We want the pressure at which Ba3Zr2Te3S4 (I4mm) has a lattice parameter a of 5.078 Å, give or take 0.008 Å. I used PBE in SIESTA 5.4.2 to find it. I can only run it at 0, 2, 4 and 6 GPa.

Starting at 0 GPa, I got 5.131 Å.

Right now the value is too high. Since pressure usually shortens the lattice parameters, I moved to 2 GPa. The value there is 5.077 Å. That is close enough to the target of 5.078 Å, and I stopped there.